Biaxial strain in the (0001) plane required for a specified maximum zone-centre phonon frequency without LO shift in Al2InP3 (P3m1)

This memo records a search for the biaxial strain in the (0001) plane at which Al2InP3 (P3m1) has a maximum zone-centre phonon frequency without LO shift of 448 cm⁻¹, within 1 cm⁻¹, using PBEsol in the unnamed code. Runs are available only at the following settings: -3.6, -2.4, -1.2 and 0 %.

Run 1 at 0 %: 437 cm⁻¹.

Result of the first run, made at an extreme setting: too low. This leaves settings on one side only. -1.2 % is run next and gives 442 cm⁻¹.

From a straight line through the two latest results, the target falls at roughly -2.6 %. The closest available setting is -2.4 %. It yields 448 cm⁻¹.

This satisfies the tolerance, so no further runs are needed. Total: three runs.